Using PBEsol in VASP 6.6.1, we look for the biaxial strain in the (001) plane at which Cd2As3I (C2/c) reaches a minimum direct gap of 1.068 eV, allowing a deviation of 0.020 eV. It is worth keeping in mind that the runs are limited to a fixed set of settings, namely 0, +1.5, +3 and +4.5 %.

At +1.5 %, the starting point, the result is 1.010 eV. The result is too low, but from one point we cannot yet see the direction. A second run at +4.5 % gives 0.697 eV. We moved away from the target, so we turn round and try 0 %, on the other side, which gives 1.081 eV. This is within the tolerance of the target, so the search ends here.